The problem is to find which of 11 crystals that contain cadmium has a bulk modulus of 80.5 GPa, within 3.0 GPa. The bulk modulus is calculated with WC in SIESTA, for one candidate at a time.

Earlier work has established the volume per atom of all candidates. The values are as follows.

| candidate | volume per atom (Å³) |
|---|---|
| Cd2Rh (P4/mmm) | 20.5 |
| ZnCd3S4 (P-43m) | 23.5 |
| CdHg3Se4 (P-43m) | 29.1 |
| HgCdSe2 (P-4m2) | 29.3 |
| Zn3CdS4 (P3m1) | 20.4 |
| MgCdSi2As4 (I-4) | 24.0 |
| CdCoSb4 (P2_1/c) | 23.4 |
| MgZnCd2O4 (P-4m2) | 14.0 |
| Cd3BN3 (P4/mmm) | 13.3 |
| ZnCd3Se4 (P-43m) | 26.9 |
| ZnCdO2 (P-4m2) | 14.0 |

The choice is guided by a tendency seen in earlier results for crystals that contain cadmium: a larger volume per atom mostly goes with a lower bulk modulus.

1. The first candidate is CdHg3Se4. Its bulk modulus comes out as 54.5 GPa.
2. As the result is too low, we proceed to ZnCd3S4, whose volume per atom of 23.5 Å³ is smaller. The calculation gives 68.2 GPa.
3. Joining the last two results by a straight line, we expect the target at a volume per atom of roughly 18.5 Å³. Among the candidates left, Zn3CdS4 (20.4 Å³) is nearest, and its result is 82.8 GPa.

The value is within the tolerance of the target, and this crystal is the one sought.